This workflow searches 11 crystals of four elements for one whose mean nearest-neighbour distance equals 2.515 Å to within 0.030 Å, calculating candidates one after another with PBE in CP2K 2026.2.

For all candidates the mean atomic mass is known in advance, as the following table shows.

| candidate | structure | mean atomic mass (u) |
|---|---|---|
| ZrHf2TiS8 | P-42m | 62.71 |
| Zr4CoPt3Si4 | Pm | 93.45 |
| ScInGeTe4 | Cccm | 106.12 |
| Ti3VSi4Ge4 | Imm2 | 49.78 |
| ZrSeSN2 | I-4m2 | 46.05 |
| ScTaZnRe | F-43m | 119.37 |
| CdHgTeS | P2 | 118.16 |
| LuScInN3 | Imm2 | 62.79 |
| TiCoNiSi6 | P3m1 | 37.11 |
| GaPb3PO7 | P6_3mc | 69.52 |
| ZrHf2NbS8 | P-4m2 | 66.47 |

In earlier results for crystals of four elements, crystals whose mean atomic mass is higher mostly have a mean nearest-neighbour distance that is larger, which serves as a guide for the selection. The first calculation, for LuScInN3, yields 2.299 Å. This is too low, so the next candidate should have a higher mean atomic mass. The choice is Zr4CoPt3Si4, whose mean atomic mass is 93.45 u, and it gives 2.543 Å. This crystal satisfies the target within the tolerance, which ends the search after two runs.